## Looking for a target Young's modulus among crystals that contain fluorine

The goal: among 8 crystals that contain fluorine, find a Young's modulus of 148.14 GPa. Within 5.00 GPa is fine. The Young's modulus comes from vdW-DF-C09, run in SIESTA, candidate by candidate.

The table below shows the volume per atom for each candidate. We have these from earlier calculations.

```
candidate     structure  volume per atom (Å³)
KNaZn2F6          Fm-3m                 13.13
HfNF       half-Heusler                 11.27
ZrNF       half-Heusler                 11.54
Cs2ClF           P4/mbm                 29.39
YH2F             P4/mmm                 19.32
Cs2BrF           P4/mbm                 32.34
CaSiF6            Fm-3m                 15.26
CsKMg2F6          Fm-3m                 13.92
```

Earlier results on crystals that contain fluorine tell us something. Volumes per atom and Young's moduli mostly move in opposite directions there. A larger volume per atom points to a lower Young's modulus. That guides the search. Start with Cs2ClF. It comes out at 31.16 GPa. Below target. Next is KNaZn2F6, whose volume per atom is smaller, at 13.13 Å³. We get 100.55 GPa. That's below the target. We go for a smaller volume per atom: HfNF, with 11.27 Å³. Result: 145.52 GPa. That matches 148.14 GPa. This is the one. It took three runs.